At which biaxial strain in the (001) plane does HfTiN2 (Pmmn) reach a maximum zone-centre phonon frequency without LO shift of 579.10 cm⁻¹, within 2.00 cm⁻¹? We determine this by PET-MAD-S 1.6 calculations with UPET 0.3.1. The runs can only be carried out at the following settings: -3, -2, -1 and 0 %.

Run 1 is made at 0 %. Result: 573.95 cm⁻¹. We started at the edge of the range of settings, and the value obtained there falls short of the target. This leaves only one side open. The second step therefore takes −1 %, and the calculation returns 582.06 cm⁻¹. No available setting meets the tolerance. The target of 579.10 cm⁻¹ falls between the results for the neighbouring settings −1 % and 0 %, yet both miss it by too much. Closest is −1 %, which gave 582.06 cm⁻¹. Interpolating linearly between the two results, the target would be reached at about −0.6 %.